## TiWSi4 (Amm2): finding the right biaxial strain in the (001) plane for a target volume per atom

Take TiWSi4 (Amm2). Which biaxial strain in the (001) plane gives it a volume per atom of 14.084 Å³, to within 0.030 Å³? We'll find out by running PET-OMat-S in UPET. We can't pick any setting we like. We can run at -3.6, -2.4, -1.2 and 0 %, and only there.

Let's begin at 0 %. We get 14.182 Å³. So far the value is too high. We know that stretching a crystal usually gives it more volume. So the next setting is −1.2 %. It gives 14.009 Å³. Look at −1.2 % and 0 %. They are next to each other, and 14.084 Å³ lies between their results. But neither is within the tolerance. −1.2 % is closer, with 14.009 Å³. If we join the two results with a straight line, we reach 14.084 Å³ at roughly −0.7 %.